This entry seeks the share of Rh replaced by Ag at which Rh (fcc) has a density of 11.221 g/cm³. A deviation of 0.080 g/cm³ is accepted. The runs use LDA in GPAW 26.7.0. Each run must use one of the settings 0, 25, 75 and 100 %.

Starting at 25 % gives a value of 12.381 g/cm³. The target is lower. With one run only, the way to go is unclear. The next run is at 100 %. It gives 11.194 g/cm³. This lies within the tolerance, and the search ends. By interpolation, the value of 11.221 g/cm³ lies at about 98.3 %.